Our task is to find, among 10 crystals that contain sulfur, a crystal whose longitudinal speed of sound is 2.2 km/s, within 0.1 km/s. We use SevenNet-l3i5 in SevenNet and calculate one candidate after another.

From earlier calculations we already know the volume per atom of each candidate. Here they are:

```
candidate    structure  volume per atom (Å³)
SiGe3S8             C2                24.365
NaInS2          Pna2_1                27.712
Li2TaNbS6          R-3                19.083
Na4SiGeS4O2         Cm                21.263
MnS          rock salt                16.777
Ge3SnTe2S2          Pm                27.063
MoSnTe2S2         Imm2                28.592
Al3Te2S          P-3m1                21.805
ZnCuS2            P3m1                18.996
Mg2GeSnS6           R3                20.455
```

We can use a trend seen in earlier results for crystals that contain sulfur. Those with a larger volume per atom mostly have a lower longitudinal speed of sound, which tells us where to look.

1. We start with Mg2GeSnS6. Its longitudinal speed of sound comes out as 5.3 km/s.
2. Too high. So we look for a larger volume per atom and choose NaInS2, at 27.712 Å³. Its result is 3.8 km/s.
3. That is too high, so next we try a crystal with a larger volume per atom: MoSnTe2S2, whose volume per atom is 28.592 Å³. It gives 2.2 km/s.

We have found our crystal, so the search is finished.